### What biaxial strain in the (001) plane brings the minimum direct gap of HfSn3O8 (C2/m) to a target value

Here the goal is a minimum direct gap of 3.68 eV for HfSn3O8 (C2/m), within 0.02 eV, and the setting to vary is biaxial strain in the (001) plane. All runs use HSE06@PBE in GPAW 26.7.0. Before these runs, all structures were relaxed with PBEsol. Runs were only possible at 0, +0.8, +1.6 and +2.4 %, so the answer is limited to those points.

The first run, at 0 %, gives 3.71 eV.
With the first run at the end of the range already too high, the search could only move one way. Running +1.6 % gave 3.55 eV.
Since 0 % and +1.6 % bracket the target, I tried +0.8 %, which lies between them, and got 3.63 eV.
Neither 0 % nor +0.8 % gets within tolerance, although 3.68 eV lies between their results and no setting sits between them. Best of the two is 0 % with 3.71 eV. Linear interpolation suggests the target corresponds to about +0.30 %.

Here are all the runs described above, in the order I made them:

| strain (%) | minimum direct gap (eV) |
|---|---|
| 0 | 3.71 |
| 1.6 | 3.55 |
| 0.8 | 3.63 |